We look for the share of B replaced by Al at which BN (zinc blende) has a lattice parameter a of 3.60 Å, within 0.04 Å, using LDA in CP2K. Only the settings 0, 25, 75 and 100 % are available for runs.

We start at 100 % and obtain 4.33 Å. Since the first run already used a setting at the edge of the range and gave too high a value, only one direction is left. The run with 25 % gives 3.79 Å. That moved toward the target but not far enough. The next run, at 0 %, gives 3.58 Å. This result is close enough to 3.60 Å, so we stop here. If we interpolate between the runs, 3.60 Å itself corresponds to about 2.4 %.